Among 14 crystals of space group P3m1, I'm looking for one whose Debye temperature comes to 461.18 K, within 20.00 K. Method: MACE-MPA-0 in MACE, one candidate per run.

For each candidate, the mean nearest-neighbour distance from earlier calculations is as follows.

| candidate | mean nearest-neighbour distance (Å) |
|---|---|
| Hf2Nb3VN6 | 2.183 |
| ZrHfTiN3 | 2.221 |
| NbSi3C4 | 1.933 |
| Mg8TeSe3S4 | 2.529 |
| MgSiAs2 | 2.412 |
| Al2PN | 2.028 |
| LiCrAsCl | 2.512 |
| AlCuPt | 2.545 |
| MgHg3S3O | 2.382 |
| CoNiPd2 | 2.533 |
| InNiAg | 2.715 |
| GaAl3As4 | 2.481 |
| MgZn4Cd3O8 | 2.030 |
| Ta2NbVC2 | 2.148 |

The choice leans on earlier results for crystals of space group P3m1, where a larger mean nearest-neighbour distance has mostly meant a lower Debye temperature.

The first run is for CoNiPd2: 342.57 K.

That's too low, so next is a crystal with a smaller mean nearest-neighbour distance: MgHg3S3O, at 2.382 Å. It gives 163.97 K.

With MgHg3S3O, the result moved off target despite its mean nearest-neighbour distance. The search goes on. As the result falls short of the target, NbSi3C4, with a smaller mean nearest-neighbour distance of 1.933 Å, is calculated next and gives 700.92 K.

A linear estimate from the two most recent results suggests a mean nearest-neighbour distance of approximately 2.133 Å. The nearest remaining candidate is Ta2NbVC2, with 2.148 Å, which yields 444.98 K.

So this crystal is the one, and no further candidates need checking.